**Which of the crystals that contain indium has the wanted effective electron mass**

The goal is an effective electron mass of 0.093 mₑ, with a tolerance of 0.020 mₑ, among 10 crystals that contain indium. We work through them one by one with LDA calculations in SIESTA 5.4.2. The structures weren't relaxed again. They had been relaxed with PBEsol before. We can start from what earlier calculations tell us, namely the band gap of each candidate:

```
candidate	band gap (eV)
Al2In2SbAsP2 (Pm)	0.36
Y2ScInN4 (R3m)	0.74
Al2GaIn2As5 (Cm)	0.55
AlGaIn2O6 (R3)	2.10
Sc2AlInN4 (P2/m)	0.83
KInP2S7 (C2)	1.91
YInPb2Se5 (Cmc2_1)	1.25
ScInN2 (R-3m)	1.78
Al2GaIn2As2P3 (Pm)	0.65
YSc4InN6 (Pm)	0.41
```

For crystals that contain indium, the band gap and the effective electron mass have mostly risen together in earlier results: a larger band gap, a larger effective electron mass. That tells us where to look next.

1. First we calculate ScInN2. The result is 0.663 mₑ.
2. The result is above the target, so we pick a crystal with a smaller band gap, namely Sc2AlInN4 at 0.83 eV, and get 0.404 mₑ.
3. Too high. We go to a smaller band gap and take Al2In2SbAsP2, whose band gap is 0.36 eV. That gives 0.082 mₑ.

That meets the target of 0.093 mₑ within the tolerance, so this crystal is the answer. The search took three runs.